### Density screening across crystals that contain nitrogen

Target: a density of 6.92 g/cm³, within 0.10 g/cm³, among 8 crystals that contain nitrogen. Each candidate is calculated separately with r2SCAN in VASP 6.6.1. Candidates and their known mean atomic mass:

\begin{tabular}{lr}
\hline
candidate & mean atomic mass (u) \\
\hline
V3W4N7 (P3m1) & 70 \\
AlB5Sb2N4 (Cm) & 32 \\
TaSN (C2/m) & 76 \\
CuSi2N3 (Cmc2\_1) & 27 \\
AlIn7Sb2N6 (Pm) & 72 \\
Cu2CN2 (I4/mmm) & 33 \\
GaN (P4\_2/mnm) & 42 \\
ZrTiSi2N4O2 (P1) & 28 \\
\hline
\end{tabular}

Earlier results for crystals that contain nitrogen show that those with a higher mean atomic mass mostly have a higher density. This guides the choice of candidates.

Starting with Cu2CN2 gives 4.55 g/cm³. The value is below the target. The next candidate, GaN, has a higher mean atomic mass (42 u) and gives 5.81 g/cm³. The result is too low. V3W4N7, with a higher mean atomic mass of 70 u, follows and gives 12.23 g/cm³. Search ended without a match. From the results obtained and the search rule, the wanted crystal should have a mean atomic mass between 42 u and 70 u. No untried candidate falls in this interval. Closest result: GaN, with 5.81 g/cm³.